## GaN (zinc blende): mean nearest-neighbour distance against biaxial strain in the (001) plane

Question: at which biaxial strain in the (001) plane does the mean nearest-neighbour distance of GaN (zinc blende) reach 1.982 Å, within 0.001 Å? Calculations with optB88-vdW in SIESTA answer it. Calculations can be done at 0, +1, +2 and +3 % and at no other settings.

A first run at 0 % yields 1.976 Å.

The current result is too low. This points to +1 %, because stretching a crystal usually moves its atoms apart, and the run at +1 % gives 1.982 Å. That is close enough to the target of 1.982 Å, and the search stops after two runs.